### Tuning the band gap of InP (wurtzite) by thickness of a film with (10-10) faces

Task: find the thickness of a film with (10-10) faces at which the band gap of InP (wurtzite) reaches 1.560 eV, within 0.050 eV. Calculations with HSE06@PBE in GPAW answer this. Geometries come from an earlier relaxation with PBE. Calculations can be set up at 3.6, 7.3, 10.9 and 14.6 Å and at no other settings.

A first calculation at 7.3 Å yields 1.765 eV.

Above target, direction unknown. Next run at 14.6 Å: 1.443 eV.

The target lies between the results at 7.3 Å and 14.6 Å. The next run, at 10.9 Å, gives 1.558 eV.

With this result inside the tolerance, the search ends. It took three runs.

The table gives every run from the preceding steps, ordered as they were performed.

| thickness (Å) | band gap (eV) |
|---|---|
| 7.3 | 1.765 |
| 14.6 | 1.443 |
| 10.9 | 1.558 |